## Searching crystals of space group R3m for a chosen density

We ask which of 11 crystals of space group R3m has a density of 7.2 g/cm³, within 0.1 g/cm³. The density is calculated with SevenNet-l3i5+D3(BJ) in SevenNet 0.13.0, one candidate at a time. The table below lists the mean atomic mass of each candidate, which is already known.

```
candidate,mean atomic mass (u)
Zn3Cd2Se5,81.6
YSc2In2N5,47.8
LiNO3,13.8
AlInAs2,72.9
Zn2Cd2TeSe2S,84.1
Sn3CO8,41.3
KNbO3,36.0
BiSbTe2Se,133.0
SnPbAs2,118.9
LiYI2F2,64.6
CuHClF,29.8
```

Among crystals of space group R3m, a higher mean atomic mass has mostly gone together with a higher density in earlier results, and the search makes use of this.

We begin with Zn3Cd2Se5, for which the calculation gives 5.4 g/cm³. Being below the target, this result leads us to SnPbAs2, which has a higher mean atomic mass of 118.9 u. The calculation returns 5.9 g/cm³. This is too low, so a crystal with a higher mean atomic mass is chosen next: BiSbTe2Se, with a mean atomic mass of 133.0 u. It gives 7.2 g/cm³. The search thus ends with this crystal, which matches the target of 7.2 g/cm³ within the tolerance. In total it took three runs.